Calculations with PBE in Quantum ESPRESSO are used to find the shear strain between [0001] and [1-100] at which the minimum direct gap of Si6SnC7 (R3m) equals 2.25 eV to within 0.01 eV. No settings other than 0, +2.25, +4.5 and +6.75 % can be run.

The first run, at 0 %, gives 2.35 eV. Setting +2.25 % was chosen next. The first run, at the end of the available range, had given a value above the target, which leaves only settings on one side. The run with +2.25 % gives 2.30 eV.

By a linear estimate the target lies at about +4.5 %. The nearest setting, +4.5 %, is run next and gives 2.25 eV. This agrees with the target within tolerance, which ends the search.